# The density of MgAg (R-3m) as a function of biaxial strain in the (0001) plane

At which biaxial strain in the (0001) plane does the density of MgAg (R-3m) come to 6.40 g/cm³, within 0.02 g/cm³? We answer this with r2SCAN+D4 calculations in VASP. Runs are available at -4.5, -3, -1.5 and 0 % and at no other setting.

The first run, at 0 %, gives 6.01 g/cm³.

With the value too low, the study turns to the side that the physics favours, because stretching a crystal usually lowers its density. It runs −1.5 % and obtains 6.14 g/cm³.

Drawing a straight line through the last two results places the target near −4.5 %. We take −4.5 %, the nearest setting we can use, and obtain 6.41 g/cm³.

That meets the target of 6.40 g/cm³ within the tolerance, and the search stops after three runs.

The table that follows summarizes the runs above, ordered as we make them.

| strain (%) | density (g/cm³) |
|---|---|
| 0 | 6.01 |
| −1.5 | 6.14 |
| −4.5 | 6.41 |